For MgZnCd2O4 (P3m1), the aim is a strain normal to the plane of -1.747 %, within 0.300 %, and the biaxial strain in the (10-10) plane needed for it is sought through calculations with PBEsol in VASP 6.6.1. Runs could be performed at -2.4, -1.2, +1.2 and +2.4 % and at no other settings.

At +2.4 %, the first run yields -3.063 %.

The value so far was too low. Since a crystal that is stretched in a plane usually gets thinner across it, the next run moved to +1.2 %, which gave -1.551 %.

Since this is within the tolerance of the target value, the search was complete after two runs.